### Crystals that contain nitrogen: looking for a chosen elastic constant C44

The question now is which of 11 crystals that contain nitrogen has an elastic constant C44 of 99.32 GPa, to within 5.00 GPa. I calculate the elastic constant C44 with MACE-MPA-0 in MACE 0.3.16, one candidate at a time.

For each candidate the formation energy is already available from earlier calculations. I list them here.

| candidate | structure | formation energy (eV/atom) |
|---|---|---|
| Al3In3P4N2 | P3m1 | −0.31 |
| Ti2AlN3 | P6_3mc | −1.39 |
| TiNbW3N5 | P3m1 | −0.69 |
| HfTiN2 | P3m1 | −1.79 |
| B4As2PN | R3m | 0.01 |
| TiNb2CN2 | I4mm | −1.10 |
| ZrHfCrN3 | P3m1 | −1.32 |
| Nb4MoCN4 | P3m1 | −0.74 |
| Zr3Hf2N5 | I4/mmm | −1.77 |
| InBAsN | P3m1 | −0.04 |
| V8CN | P4/mmm | −0.31 |

For crystals that contain nitrogen, I know from earlier results that the elastic constant C44 mostly falls as the formation energy rises. Where I need a lower elastic constant C44, I pick a candidate whose formation energy is higher.

For InBAsN, the first candidate, I find 16.28 GPa.

Since the value lies below the target, I choose a crystal with a lower formation energy. This is TiNb2CN2 (−1.10 eV/atom), which gives 107.24 GPa.

The result is too high. The next candidate should have a higher formation energy, so I take Nb4MoCN4, with −0.74 eV/atom, and obtain 96.36 GPa.

Nb4MoCN4 meets the target of 99.32 GPa with 96.36 GPa, after three runs.